We are looking for an ionisation energy of 5.204 eV, within 0.300 eV, among 16 films with (0001) faces. The ionisation energy is calculated for one crystal at a time, with HSE06@PBE in GPAW 26.7.0. Keep in mind that the geometries come from an earlier relaxation with PBE.

For each candidate, the band gap is known from earlier calculations and is shown in the table.

```
candidate        crystal structure                     film  band gap (eV)
Ge15P2N18(0001)                  –    8 Å, P at the surface            2.1
Si2SeO3(0001)                    –   7 Å, Se at the surface            3.4
Ge3N4(0001)                      –    8 Å, N at the surface            1.9
GaP(0001)                     R-3m                    6.4 Å            2.5
Te(0001)                    P3_121                    6.0 Å            0.7
Al5In2N7(0001)                   –  15 Å, In at the surface            1.1
SrZnCdP2(0001)                   –  15 Å, Zn at the surface            1.2
GeO2(0001)                  P3_121                   13.4 Å            5.1
Si3N4(0001)                 P6_3/m                    5.9 Å            3.6
K3P(0001)                 P6_3/mmc                   20.3 Å            0.8
AlN(0001)                        –  15 Å, Al at the surface            4.4
In2Rh4S9(0001)                   –   8 Å, In at the surface            2.0
Mg3Zn2O5(0001)                   –  11 Å, Zn at the surface            3.6
MgO(0001)                        –  11 Å, Mg at the surface            4.9
SiO2(0001)                  P3_221                   14.7 Å            5.5
Ga2O3(0001)                   R-3c                    4.5 Å            3.9
```

Among films with (0001) faces, a larger band gap has mostly gone with a higher ionisation energy in earlier results, which tells us where to look.

First up is In2Rh4S9(0001), with a result of 6.060 eV. That's above the target. Next is SrZnCdP2(0001), whose band gap is smaller at 1.2 eV, and it gives 5.373 eV. This crystal meets the target, and we have found it after two runs.